Finding the biaxial strain in the (001) plane that gives SiGeN2O (Cm) a chosen mean nearest-neighbour distance

The target is a mean nearest-neighbour distance of 1.713 Å for SiGeN2O (Cm), with a tolerance of 0.001 Å. Runs with CHGNet 0.3.0+D3(BJ) in the chgnet package are made at different values of the biaxial strain in the (001) plane until it is met. Runs can be carried out at -1, 0, +1 and +2 %, and at no other setting.

A first run at 0 % gives 1.716 Å. The value so far is too high. It is known that stretching a crystal usually moves its atoms apart. The next run therefore uses −1 %, which gives 1.714 Å. With this value the target is reached within the tolerance. The search is complete.